Calculations with HSE06@PBE, run in GPAW 26.7.0, were used to find the biaxial strain in the (100) plane that brings the minimum direct gap of BiSBr (Pnma) to 2.87 eV, allowing a deviation of 0.01 eV. The crystal structures used here had been relaxed beforehand with PBE+D3(BJ). For this question the available runs cover -3, -1.5, 0, +1.5 and +3 % only.

The first run, at 0 %, gives 2.76 eV. This is too low, and since a single run does not show which way to go, a second one is made at +3 %, giving 2.66 eV. Taking a straight line through the previous two runs, the target falls at about −3.3 %, and the closest setting that can be used, −3 %, produces 2.87 eV. This result lies within the tolerance, and the search ends.